Finding the share of Mg replaced by Zn that gives Mg2SiGeO6 (Cc) a wanted formation energy

Our aim is to tune the share of Mg replaced by Zn until the formation energy of Mg2SiGeO6 (Cc) equals −2.19 eV/atom within 0.03 eV/atom, with every step computed using PBEsol in VASP. A run is possible at each of 0, 25, 50 and 75 %, and these are the only settings we can use.

Starting at 75 %, we obtain −2.12 eV/atom.

An extreme setting was used for the first run, and the value it produced is too high. This leaves settings on one side only, and the natural next step is 25 %. That run gives −2.42 eV/atom.

Since the runs at 25 % and 75 % bracket the target, we choose 50 %, which lies between them, and obtain −2.28 eV/atom.

Between the neighbouring settings 50 % and 75 % the result passes the target of −2.19 eV/atom, but neither of them lands within the tolerance. The search therefore stops here, with 75 % as the closest setting at −2.12 eV/atom. Drawing a straight line between the two results, one would expect to hit the target at about 64 %.